**Worked example: which of the crystals of space group Imm2 has the wanted band gap**

There are 12 candidates, all of them crystals of space group Imm2. We want one with a band gap of 3.04 eV, accurate to 0.10 eV. The calculations use HSE06, run in the unnamed plane-wave code. All crystal structures had been optimized with PBE before the calculations. The following table lists the mean atomic mass of each candidate, which is known beforehand.

```
candidate	mean atomic mass (u)
YScInN3	48.45
Ga3Sb2N	77.78
Hf3Si3N8	52.27
Sc2GeTe2S2	68.84
MgZn2O3	33.84
SiGe3Sn4O16	40.70
GeSb2Te2S2	90.78
Si3Ge2	45.90
NbPtSe2S2	85.01
YTiAl2O6	28.67
ZnHg2S3	93.79
In2Te3	122.49
```

Earlier results give us a guide for crystals of space group Imm2. In them, the mean atomic mass and the band gap mostly move in opposite directions. So a higher mean atomic mass points to a smaller band gap. Step 1: calculate Ga3Sb2N. The result is 0.00 eV. The last result lies below the target. We pick MgZn2O3, since its mean atomic mass of 33.84 u is lower. Its result is 3.10 eV. This is within the tolerance. So this crystal is the one we were looking for.